Which of 12 crystals that contain indium has a minimum optical phonon frequency of 103.40 cm⁻¹, within 3.00 cm⁻¹? The minimum optical phonon frequency is computed one candidate at a time with PBE in VASP.

Here are the candidates with their bulk modulus, taken from earlier calculations:

```
candidate,bulk modulus (GPa)
AlIn2N3 (I-4m2),142.9
In2CdO4 (spinel),126.5
GaIn3P4 (P-43m),63.0
Ga2In2AsN3 (Pm),104.8
GaIn2SbAs2 (I-4m2),46.3
AlGaIn2O4 (P-3m1),136.3
AlInSbP (Pmm2),53.8
ScIn3O6 (R3),156.6
ScAlInN3 (P3m1),197.2
InAgSn (P3m1),48.8
GaInSb2 (P-4m2),40.5
InCuSe2 (P6_3/mmc),44.9
```

Going by past results for crystals that contain indium, those with a higher bulk modulus mostly show a higher minimum optical phonon frequency, and the candidate is chosen accordingly.

I started with Ga2In2AsN3. Its minimum optical phonon frequency comes out as 71.08 cm⁻¹.

As the value fell short of the target, ScIn3O6, whose bulk modulus is higher at 156.6 GPa, was calculated next and gave 125.85 cm⁻¹.

A linear estimate from the last two points gives a bulk modulus of about 135.4 GPa. AlGaIn2O4 (136.3 GPa) is nearest and gives 42.55 cm⁻¹.

Joining the last two results by a straight line, the target falls at a bulk modulus of about 151.1 GPa. Next is AlIn2N3, at 142.9 GPa: 103.39 cm⁻¹.

This crystal fits, so the search stops.